Which of 14 crystals that contain hafnium reaches a bulk modulus of 28.57 GPa? A deviation of up to 0.60 GPa is accepted. The candidates are calculated one after the other, using rVV10 in the unnamed plane-wave code.

Earlier calculations give the volume per atom for every candidate. The table lists them.

```
candidate    structure  volume per atom (Å³)
HfMoS4           P-6m2                  20.5
Hf3TaSe6S2        P2/m                  24.2
Hf3NbS8          P-3m1                  21.9
HfPdS4            P2/m                  20.9
HfTi2Se6         P-31m                  23.6
ThCa2HfBr12       Pmm2                  28.7
HfPtSe4           P2/m                  24.1
HfPdTe4           P2/m                  29.3
HfSe2        CdI2 type                  25.8
Hf2Te3Se          P3m1                  30.1
HfIn2Se3        P2_1/m                  28.4
Hf3TiTe8          R-3m                  31.4
CaHfBr6           Pmma                  27.6
ZrHfTi2S8          P-1                  21.3
```

Guide for the search: earlier results for crystals that contain hafnium. In these, the bulk modulus is mostly lower where the volume per atom is larger.

1. The first calculation is for Hf3TaSe6S2. The result is 38.05 GPa.
2. The value lies above the target. So the next candidate should have a larger volume per atom. HfPdTe4 is chosen, at 29.3 Å³. Its result is 37.36 GPa.
3. Since the value is too high, Hf3TiTe8 follows. Its volume per atom of 31.4 Å³ is larger. The calculation gives 28.20 GPa.

Its value meets the target of 28.57 GPa within the tolerance. The search stops with this crystal.